Exercise: the work function of YB2 (P6/mmm) as a function of the thickness of a film with (11-20) faces

For YB2 (P6/mmm), we look for the thickness of a film with (11-20) faces at which the work function comes to 3.042 eV, allowing a deviation of 0.007 eV. Each run uses PBEsol in GPAW 26.7.0. Calculations are available only at the following settings: 6.5, 8.2, 9.8 and 11.5 Å.

At 11.5 Å, the first result is 2.973 eV. Since the opening run sat at an end of the available settings and fell short of the target, the search can move in one direction only. The next candidate is 8.2 Å, which yields 3.077 eV. The target lies between the results at 8.2 Å and 11.5 Å, so we try 9.8 Å, which lies between them. It gives 3.043 eV. With this result inside the tolerance, the search ends after three runs.

For reference, all runs from this exercise are collected here in the order they were carried out.

| thickness (Å) | work function (eV) |
|---|---|
| 11.5 | 2.973 |
| 8.2 | 3.077 |
| 9.8 | 3.043 |